# The hunt through crystals of space group Imma that contain oxygen for a given density

To find which of 9 crystals of space group Imma that contain oxygen reaches a density of 9.123 g/cm³, to within 0.200 g/cm³, the candidates go through PET-OMat-S calculations in UPET one at a time.

What is known in advance is the mean atomic mass of each candidate, given in the following table.

```
candidate  mean atomic mass (u)
MgAl2O4                   20.32
LiMnFeO4                  25.96
MgTiPtO4                  47.32
GaInCdO4                  51.56
PdPbO2                    86.40
BaHfV2O7                  48.15
MgV2O4                    27.17
LuAlO3                    49.99
ZnCoNiO4                  35.29
```

Earlier results for crystals of space group Imma that contain oxygen show that those with a higher mean atomic mass mostly have a higher density. This guides the choice of the next candidate.

We begin with BaHfV2O7. Its density comes out as 6.367 g/cm³. The value falls short, which calls for a higher mean atomic mass. Next comes GaInCdO4, with 51.56 u, and it yields 6.483 g/cm³. Since the result is too low, the search turns to PdPbO2, whose mean atomic mass is higher at 86.40 u. Its result is 9.098 g/cm³. That matches the target of 9.123 g/cm³ within the tolerance, so the search ends with this crystal.